Goal: which of 10 crystals that contain germanium has a maximum zone-centre phonon frequency without LO shift of 282.32 cm⁻¹, within 20.00 cm⁻¹? Maximum zone-centre phonon frequency without LO shift calculated one candidate at a time, with r2SCAN+rVV10 in the unnamed plane-wave code.

Candidates and their mean atomic mass, known in advance:

```
candidate	mean atomic mass (u)
Ge2SeS (Pmn2_1)	64.07
GeSb2Se4 (R3m)	90.29
Sc2Ge2Se5 (P-3m1)	70.00
Ge3SnTe2Se2 (Pm)	93.72
GeBi2Te4 (R-3m)	143.00
ZrTiGe2O6 (I4mm)	38.03
AlGeTe3 (P-31m)	96.48
GeS (Pnma)	52.34
Ge2As2Te5 (P-3m1)	103.68
Ba2ZrGeO6 (Amm2)	53.45
```

We pick using a trend seen before in crystals that contain germanium. Those with a higher mean atomic mass mostly have a lower maximum zone-centre phonon frequency without LO shift. The trend is not assumed beyond crystals that contain germanium.

1. First calculation, GeBi2Te4: 153.55 cm⁻¹.
2. Too low a result points to a lower mean atomic mass, and Ge2As2Te5, at 103.68 u, is calculated next, yielding 194.48 cm⁻¹.
3. Under target, so lower mean atomic mass next. Candidate Ge3SnTe2Se2, mean atomic mass 93.72 u. Result: 209.84 cm⁻¹.
4. Linear estimate: mean atomic mass near 46.72 u. Nearest remaining candidate is GeS, at 52.34 u. Got 337.80 cm⁻¹.
5. From the last two results, a straight line points to a mean atomic mass of about 70.28 u. Ran Sc2Ge2Se5 (70.00 u): 285.66 cm⁻¹.

This is the crystal we were looking for. The search ends.